Calculations with PBEsol in VASP are used to find the biaxial strain in the (0001) plane that gives Al4In2PN5 (P3m1) a volume per atom of 13.634 Å³, with a tolerance of 0.020 Å³. Runs are available at -1, -0.5, 0, +0.5 and +1 % and at no intermediate or further settings.

Starting at 0 %, the calculated value is 13.453 Å³. So far the result is too low. From physics, stretching a crystal usually gives it more volume. Accordingly, +0.5 % was run next, and it gave 13.543 Å³. Drawing a straight line through the last two points puts the target near +1.01 %. The run at +1 %, the nearest available setting, gives 13.631 Å³. The result is within the tolerance, which ends the search. In total, three runs were needed.